Suppose we need the density of SrSnO3 (I4/mcm) to be 6.4 g/cm³, within 0.1 g/cm³. We find the biaxial strain in the (100) plane that achieves this by calculating with SevenNet-l3i5 in SevenNet 0.13.0 at one setting after another. Keep in mind that the search is limited to the settings -3, -1.5, 0, +1.5 and +3 %, because runs can only be carried out at these.

To start, we try -1.5 %, which gives 6.2 g/cm³. The result so far is too low. Since stretching a crystal usually lowers its density, the next setting should lie on the side that corrects this, so we ran -3 %, which gave 6.4 g/cm³. This result meets the target within the tolerance, so we stopped the search at this point.